Which of 8 sheets that contain chlorine has an ionisation energy of 6.11 eV, within 0.04 eV? The ionisation energy is calculated with WC in GPAW 26.7.0, one candidate at a time. These values rest on structures relaxed earlier with PBEsol. Earlier calculations give the following values of band gap for the candidates.

```
candidate  band gap (eV)
CdBiSe2Cl          0.724
MnCdCl4            2.074
InClO              2.749
ZrHfP2ICl          1.079
CdBiS2Cl           1.196
ZrHfP2Cl2          1.156
CdBiClO2           3.219
CrClO              0.710
```

In previous results for sheets that contain chlorine, the ionisation energy is mostly higher when the band gap is larger. That trend guides which candidate to try.

For ZrHfP2ICl, the first candidate, the result is 5.57 eV.

That is below the target, so the next candidate has a larger band gap: MnCdCl4, at 2.074 eV. It gives 6.23 eV.

The result is too high. We move to a crystal with a smaller band gap, CdBiS2Cl (1.196 eV), which gives 5.83 eV.

Summary after three runs: the wanted crystal should have a band gap somewhere between 1.196 eV and 2.074 eV, going by the results and the rule behind the search. The untried candidates all lie outside this range, so the search ends here. The closest value obtained was 6.23 eV, for MnCdCl4.